The gap between filled and empty levels across germanium-doped crystals that contain oxygen and the search for a target value

Goal: a gap between filled and empty levels of 0.543 eV, within 0.030 eV, among 11 germanium-doped crystals that contain oxygen. Method: PBE in VASP, applied to one candidate after another.

The distance to the site's neighbours of every candidate is known from earlier calculations. Here they are.

```
candidate   crystal structure                                                             defect  mean distance to neighbours (Å)
LaYAl2O6                 Imm2                                         Ge-doped, cell of 40 atoms                             1.92
AlBO3                    R-3c                                         Ge-doped, cell of 40 atoms                             1.80
MgAlGaO4                  R3m                                         Ge-doped, cell of 28 atoms                             2.19
NaMgBO3                  C2/c                                         Ge-doped, cell of 36 atoms                             1.77
LuAl2BiO6                  R3                                         Ge-doped, cell of 40 atoms                             2.19
Al3GaO6                   R-3                                         Ge-doped, cell of 40 atoms                             2.09
Li2NbMn3O8               C2/m                                         Ge-doped, cell of 28 atoms                             1.97
TaInO4                   Cmmm  Ge-doped, +2% biaxial strain in the (100) plane, cell of 24 atoms                             2.13
ZrCdB2O6                  R-3                                         Ge-doped, cell of 40 atoms                             1.81
GaIn3O6                    R3                                         Ge-doped, cell of 40 atoms                             2.00
RbNa2BO3                 Pmmn                                         Ge-doped, cell of 28 atoms                             1.79
```

Earlier results for germanium-doped crystals that contain oxygen show a trend. Those with a larger distance to the site's neighbours mostly have a smaller gap between filled and empty levels. We use this to guide the choice.

The search begins with Ge-doped LuAl2BiO6, which gives 0.401 eV.

The last result is too low. So the next candidate has a smaller distance to the site's neighbours: Ge-doped TaInO4, at 2.13 Å. It gives 0.000 eV.

Ge-doped TaInO4 did not behave as the rule of thumb predicts. Its result is further from the target. The distance to the site's neighbours is only part of the picture. We are below the target. We pick a crystal with a smaller distance to the site's neighbours. That is Ge-doped ZrCdB2O6, with 1.81 Å, and it gives 0.539 eV.

That crystal meets the target of 0.543 eV. The search ends after three runs.